### The pressure at which NiCuRu (Imm2) reaches the change in volume per atom I was after

For NiCuRu (Imm2), I searched for the pressure that sets its change in volume per atom to -4.31 %, within 0.20 %, using PET-MAD-S 1.6 in UPET 0.3.1. I could only run the calculations at 2.5, 5, 7.5 and 10 GPa, so the answer has to come from those settings.

I began with 2.5 GPa, which gives -1.18 %.
At the edge of the available range, the first setting gives a value above the target. The search is thus restricted to one side. Setting 5 GPa is tried next and yields -2.28 %.
Drawing a straight line through the last two results, I expect the target near 9.6 GPa. I ran the closest available setting, 10 GPa, and got -4.28 %.
That result lies within the tolerance, so three runs were all it took.